# Finding the pressure that gives Ba2HfTiO6 (P4/mmm) a target band gap

The goal is the pressure that brings the band gap of Ba2HfTiO6 (P4/mmm) to 2.308 eV, within 0.008 eV. We calculate with PBE in CP2K. Runs exist only at the following settings: 0, 3, 6, 9 and 12 GPa.

The first run, at 0 GPa, gives 2.214 eV. The search opens at the extreme setting, and the result falls short of the target. Settings on one side are all that is left, and the next run, at 6 GPa, yields 2.303 eV. That matches the target of 2.308 eV within the tolerance, and the search ends after two runs.